Using r2SCAN in VASP, the strain along [001] under uniaxial stress was adjusted from run to run to bring the band gap of Ba2SrIrO6 (Fm-3m) to 0.29 eV, within 0.01 eV. The calculations use structures previously relaxed with a different method, PBEsol. The available settings are limited to -3, -2, -1 and 0 %.

The first run, at 0 %, gives 0.39 eV.

The first run used a setting at one end of the available range, and its value was too high. Only settings on one side therefore remain, and the next is −1 %, which gives 0.34 eV.

The last two runs, joined by a straight line, point to about −2.0 %. Taking the nearest available setting, −2 %, gives 0.30 eV.

As this is close enough to the target of 0.29 eV, no further runs were needed.

Below is a complete list of the runs described in this section, in chronological order.

```
strain (%),band gap (eV)
0,0.39
-1,0.34
-2,0.30
```